### Finding the pressure that gives MgNi3C (Pm-3m) a target lattice parameter a

The study seeks the pressure at which MgNi3C (Pm-3m) has a lattice parameter a of 3.7560 Å, within 0.0030 Å. We run PBEsol in VASP 6.6.1 to find it. Runs are available at 0, 3, 6 and 12 GPa and at no other setting.

The first run, at 0 GPa, gives 3.7737 Å. It is known that pressure usually shortens the lattice parameters. As the present result is too high, the search continues with 3 GPa and finds 3.7548 Å. With this the search reaches 3.7560 Å within the tolerance and stops. An interpolation between the runs places exactly 3.7560 Å at about 2.81 GPa.